Searching crystals of space group P4/mmm for a target elastic constant C13

We now ask which of 12 crystals of space group P4/mmm has an elastic constant C13 of 83.9 GPa, within 5.0 GPa, calculating the elastic constant C13 for one candidate at a time with MACE-MPA-0+D3(BJ) in MACE 0.3.16. Earlier calculations provide the volume per atom for each of the candidates, and we collect these values in the table that follows.

| candidate | volume per atom (Å³) |
|---|---|
| K2SrH2Br2 | 31.5 |
| Ti2SnPbO6 | 12.2 |
| LaScAl2O6 | 10.2 |
| LaYAl2O6 | 10.5 |
| LaTi2AgO6 | 11.8 |
| NaTaSO2 | 15.5 |
| K2CdH2Br2 | 24.9 |
| KLaHf2O6 | 13.8 |
| Ba2TiPbO6 | 14.4 |
| Yb2SO | 17.4 |
| SrZrAl2O6 | 10.1 |
| CsRbPb2Br6 | 41.7 |

Among crystals of space group P4/mmm, a larger volume per atom has mostly gone together with a lower elastic constant C13 in earlier results. We use this trend to decide which candidate to try next. For the first candidate, LaScAl2O6, the elastic constant C13 comes to 124.7 GPa. This is too high, so a crystal with a larger volume per atom is chosen next: Yb2SO, with a volume per atom of 17.4 Å³. It gives 39.5 GPa. If we draw a straight line through the last two results, the target falls at a volume per atom of roughly 13.6 Å³. The closest remaining candidate is KLaHf2O6, at 13.8 Å³, which yields 107.8 GPa. The straight line through the two most recent results reaches the target at a volume per atom of about 15.1 Å³. Choosing the nearest remaining crystal, NaTaSO2 with 15.5 Å³, we find 45.3 GPa. As the last result is too low, we pick Ba2TiPbO6, whose volume per atom of 14.4 Å³ is smaller, and find 85.6 GPa. Since this is within the tolerance of the target, this crystal is the one we were looking for.